### A target work function in films that contain tin

So we have 11 films that contain tin to pick from. Target work function: 5.9 eV, tolerance 0.1 eV. Calculations are PBE in VASP, one crystal at a time. First, the mean nearest-neighbour distance of each candidate. These come from earlier calculations.

| candidate | crystal structure | film | mean nearest-neighbour distance (Å) |
|---|---|---|---|
| GeSn2Pb(11-20) | P3m1 | 6.9 Å | 2.910 |
| Ni3Sn4(110) | C2/m | 7.8 Å | 2.558 |
| CuSn4(110) | Ccce | 5.7 Å | 2.713 |
| CoNi3Si3Sn(100) | – | 8 Å, Sn at the surface | 2.307 |
| Nb2Sn3O10(110) | – | 7 Å, Nb at the surface | 1.948 |
| GeSn(010) | – | 8 Å, Ge at the surface | 2.726 |
| Ag3Sn(100) | Pmmn | 12.2 Å | 2.982 |
| Li2Au3Sn(010) | C2/m | 6.3 Å | 2.747 |
| NiCuAgSn(110) | F-43m | 6.7 Å | 2.650 |
| AuPdSn2(10-10) | P-3m1 | 7.3 Å | 2.728 |
| PdSn(010) | Pnma | 8.0 Å | 2.687 |

For films that contain tin, a larger mean nearest-neighbour distance mostly goes with a smaller work function. That is what earlier results show. So it guides our choice.

For Li2Au3Sn(010), the work function is 3.8 eV. That's our starting point. That's below the target. We go for a smaller mean nearest-neighbour distance: Nb2Sn3O10(110), with 1.948 Å. Result: 5.9 eV. Good. This is the crystal we wanted.